Problem: which of 14 point defects in crystals that contain magnesium has a substitution energy of 7.604 eV, to within 0.200 eV? We calculate the substitution energy with PBEsol in the unnamed plane-wave code, one candidate at a time. Earlier calculations give the change in volume per atom of each candidate, as listed in the table below.

| candidate | crystal structure | defect | change in volume (%) |
|---|---|---|---|
| MgCu2GeTe4 | I-42m | Pd-doped, cell of 32 atoms | 0.52 |
| MgCdSeS | P3m1 | In-doped, cell of 36 atoms | 1.06 |
| MgZn7O8 | Amm2 | Ga-doped, cell of 32 atoms | 0.73 |
| MgPt5P | P4/mmm | Ag-doped, cell of 28 atoms | 0.51 |
| MgV2O6 | C2/m | P-doped, cell of 54 atoms | 0.66 |
| MgZn4Se4S | R3m | Li-doped, cell of 30 atoms | 0.32 |
| Mg3Sc2Ru | P4/mmm | Li-doped, cell of 54 atoms | −0.31 |
| Mg2SeS | P-4m2 | Cl-doped, cell of 32 atoms | 0.69 |
| MgHgS2 | Cm | Cd-doped, cell of 32 atoms | 0.63 |
| MgPbTeSe | R3m | Al-doped, cell of 28 atoms | −2.15 |
| Mg2SiO4 | P-3m1 | Bi-doped, cell of 42 atoms | 3.70 |
| Mg2Ga3Ru | R-3m | Al-doped, cell of 24 atoms | 0.06 |
| Mg2Zn4Te3S3 | Cm | In-doped, cell of 36 atoms | 2.32 |
| MgWO4 | P2/c | Se-doped, cell of 24 atoms | 11.38 |

Among point defects in crystals that contain magnesium, a larger change in volume per atom has so far mostly gone with a higher substitution energy. This guides the choice of the next candidate. Our first candidate, Al-doped MgPbTeSe, gives 0.783 eV. The result is below target, so Bi-doped Mg2SiO4, with a larger change in volume per atom of 3.70 %, is next. It gives 7.665 eV. This crystal matches the target of 7.604 eV, and the search ends after two runs.